# Matching a target mean nearest-neighbour distance across crystals that contain sodium

We search 12 crystals that contain sodium for one with a mean nearest-neighbour distance of 2.98 Å, within 0.04 Å, and calculate each candidate in turn with PET-OMat-S in UPET. For each candidate we already know the mean atomic mass, as listed below.

```
candidate            mean atomic mass (u)
Na2BiSbO6 (R3)                         47
NaF (rock salt)                        21
NaCrMoS4 (P2/m)                        43
NaPdSi2 (Cmcm)                         46
Na3LiS4 (P3m1)                         26
NaPtGe3 (I4mm)                         87
NaAu2 (P6/mmm)                        139
Na2CaIN (P4/mmm)                       45
Na5AgTe3 (P-62m)                       67
Na4Li8Hg3Pb (Pm-3m)                    60
NaNbO3 (R-3)                           33
Na2InTl (F-43m)                        91
```

The choice of candidates follows earlier results for crystals that contain sodium, in which those with a higher mean atomic mass mostly show a larger mean nearest-neighbour distance. The first candidate is Na3LiS4, and its mean nearest-neighbour distance comes out as 2.50 Å. Since the value is too low, we try Na5AgTe3, which has a higher mean atomic mass (67 u). It gives 2.96 Å. This crystal matches the target of 2.98 Å, and the search ends.